Finding the pressure for a set density in HfO2 (P2_1/c)

The search varies the pressure until the density of HfO2 (P2_1/c) matches 10.423 g/cm³ within 0.030 g/cm³, using WC in SIESTA. Only the settings 0, 3, 6 and 9 GPa are available for this search.

Starting at 0 GPa, the calculation gives 10.242 g/cm³.

The current value is too low. It is known that pressure raises the density. This points the search to 6 GPa, and the run there gives 10.625 g/cm³.

By a linear estimate from the last two runs, the target lies at about 2.8 GPa. At the nearest setting, 3 GPa, the result is 10.426 g/cm³.

The value falls within the tolerance of the target, which ends the search.